**Screening crystals of two elements for a target longitudinal speed of sound**

From a set of 16 crystals of two elements, a crystal with a longitudinal speed of sound of 10.42 km/s is sought, with a tolerance of 0.20 km/s. The longitudinal speed of sound is computed for one candidate at a time using PET-OMAD-S in UPET.

The table below gives the known mean atomic mass of every candidate.

| candidate | mean atomic mass (u) |
|---|---|
| Ga13Ge2 (R-3m) | 70.11 |
| TiIn (P4/mmm) | 81.34 |
| Al5W (P6_322) | 53.12 |
| TaPd (P4/mmm) | 143.69 |
| Al3Sn (P6_3/mmc) | 49.91 |
| Si5C (P3m1) | 25.41 |
| SrSi2 (P4_332) | 47.93 |
| Ti3Al (Cu3Au type) | 42.65 |
| ZrH2 (I4/mmm) | 31.08 |
| Nb3Ag (Fm-3m) | 96.65 |
| Ba3Sr (Fm-3m) | 124.90 |
| W2C (CdI2 type) | 126.56 |
| SrSn (Cmcm) | 103.16 |
| AgPb3 (Cu3Au type) | 182.37 |
| AlN (wurtzite) | 20.49 |
| Y2O3 (P-3m1) | 45.16 |

Previous calculations on crystals of two elements show a tendency for the longitudinal speed of sound to be lower when the mean atomic mass is higher. This tendency informs the choice of the next candidate.

1. The first candidate is TiIn, whose longitudinal speed of sound comes out as 4.79 km/s.
2. The value lies below the target. The search therefore moves to Si5C, whose mean atomic mass of 25.41 u is lower, and obtains 8.42 km/s.
3. Since the result falls short of the target, the next candidate should have a lower mean atomic mass. AlN, at 20.49 u, is selected and yields 10.36 km/s.

This is the crystal that was sought, and the search concludes here.